I ask at which strain along [001] under uniaxial stress the mean nearest-neighbour distance of Sr2RuS2O2 (Imm2) reaches 2.343 Å, within 0.001 Å, and answer it with PBE calculations in CP2K. I can only run calculations at the following settings: 0, +0.5, +1 and +1.5 %.

The first run, at 0 %, gives 2.328 Å. I next try +1 %, because the current value is too low and stretching a crystal usually moves its atoms apart. The run gives 2.338 Å. A linear estimate from the last two runs puts the target near +1.50 %. I run at +1.5 %, the closest available setting, and get 2.343 Å. This is within the tolerance, so I stop here.